# Finding the biaxial strain in the (001) plane that gave TiO2 (I4_1/amd) a set mean nearest-neighbour distance

Aim of this series: the biaxial strain in the (001) plane giving TiO2 (I4_1/amd) a mean nearest-neighbour distance of 1.9343 Å within 0.0020 Å, found from runs with PBE in CP2K 2026.2. The runs were limited to -1.2, 0, +1.2 and +2.4 %. No other settings were possible.

First run at 0 %: 1.9492 Å. Result too high. Because stretching a crystal usually moves its atoms apart, the search moved to -1.2 %, which returned 1.9340 Å. That met the target within the tolerance. The search was closed after two runs. Between the runs, interpolation gave about -1.18 % as the setting for exactly 1.9343 Å.